Matching a target maximum zone-centre phonon frequency without LO shift within crystals that contain tin

Which of 11 crystals that contain tin has a maximum zone-centre phonon frequency without LO shift of 634 cm⁻¹, within 10 cm⁻¹? Maximum zone-centre phonon frequency without LO shift is calculated one candidate at a time with PBE+D3(BJ) in VASP.

Earlier calculations give the volume per atom of each candidate:

```
candidate,structure,volume per atom (Å³)
SnPbBiP,R3m,37.265
SnPbP2,P3m1,30.244
HfSnS4,P2/m,22.207
HfSnSe2S2,P3m1,23.747
MgSn3O4,P4mm,17.171
NbSnS4,P-6m2,20.007
Sn2CO2,I-4m2,14.564
SnSb2Te2Se2,R3m,28.853
GeSnSe4,P-3m1,23.700
ZnSn2O3,P2_1/m,17.219
Ca6GeSnO2,P4/mmm,21.134
```

For crystals that contain tin, earlier results link a larger volume per atom mostly to a lower maximum zone-centre phonon frequency without LO shift, which guides the next choice.

ZnSn2O3 first: 536 cm⁻¹. That is too low, so the next candidate has a smaller volume per atom: Sn2CO2, with 14.564 Å³. It gives 630 cm⁻¹. This is the crystal sought, found after two runs.